At which share of O replaced by N does the lattice parameter c of NbCrO4 (I-4m2) hit 9.690 Å, within 0.010 Å? We find out by running PET-OMat-S calculations in UPET. The settings available for runs are 0, 5, 12.5 and 25 %, and only those.

First up is 25 %, giving 9.983 Å. Too high at the very first setting, which was already at the edge of the range. So the search can only continue on one side, and 5 % is the next stop. It returns 9.772 Å. Still short of the target after a step in the right direction, we continue to 0 %, which gives 9.697 Å. Close enough to the target of 9.690 Å, so we are done after three runs.